Which of the crystals of space group I-4 has the wanted transverse speed of sound

The task is to find, among 11 crystals of space group I-4, a crystal whose transverse speed of sound is 2.096 km/s to within 0.060 km/s. The transverse speed of sound is computed with MACE-MPA-0 in MACE, one crystal after another.

As a guide we use the mean atomic mass, known for all candidates and listed below.

```
candidate	mean atomic mass (u)
SrCaAu4O8	75
BAsO4	25
MgZnAlCuTe4	86
Si4GeSnC2	41
Ga4InSb4P	91
ZnAg2SiSe4	78
HfGe2SnO8	48
AlInAg2Te4	108
Li2GaInS4	41
AlPS4	31
BeTeO4	33
```

For crystals of space group I-4, earlier results suggest a simple rule: a higher mean atomic mass usually means a lower transverse speed of sound. We let this rule steer the search.

Starting with Si4GeSnC2, we find a transverse speed of sound of 2.525 km/s.

The value exceeds the target. Next is SrCaAu4O8, with a higher mean atomic mass, namely 75 u. The calculation gives 2.121 km/s.

That makes it the crystal we set out to find.